CsPbBr2Cl (P4/mmm): adjusting biaxial strain in the (110) plane to obtain a required in-plane stress

At which biaxial strain in the (110) plane does the in-plane stress of CsPbBr2Cl (P4/mmm) reach 0.687 GPa, within 0.080 GPa? This is determined here through LDA calculations in the unnamed code. The admissible settings are limited to -2, -1, +1 and +2 %.

The run at -2 % returns -0.890 GPa.

At this stage the result is too low. It is known that more stretching needs more tensile stress. The search therefore moves to +1 %, where the value is 0.376 GPa.

On a linear estimate from the last two runs, about +1.7 % is required. The run at +2 %, closest to this, gives 0.718 GPa.

This meets the target within the tolerance. The search concludes after three runs.